On the choice of strain along [001] under uniaxial stress for a specified density in WMoTe4 (Pmmn)

For WMoTe4 (Pmmn), the strain along [001] under uniaxial stress is sought at which the density equals 8.26 g/cm³ within a tolerance of 0.01 g/cm³. The calculations use rVV10 in the unnamed plane-wave code. At settings other than -1.5, -0.75, 0, +0.75 and +1.5 %, no runs could be done.

The calculation at +1.5 % serves as a starting point and gives 8.15 g/cm³. The current result is too low, and stretching a crystal usually lowers its density. This fixes the side on which the next setting is chosen. At +0.75 % the calculation gives 8.18 g/cm³.

A straight line through the last two runs reaches the target at about -1.25 %. The nearest available setting is -1.5 %, which gives 8.29 g/cm³. A linear estimate from the last two results places the target near -0.89 %. The run is made at -0.75 %, the closest available setting, and yields 8.25 g/cm³. Since this value satisfies the tolerance, the search terminates after four runs.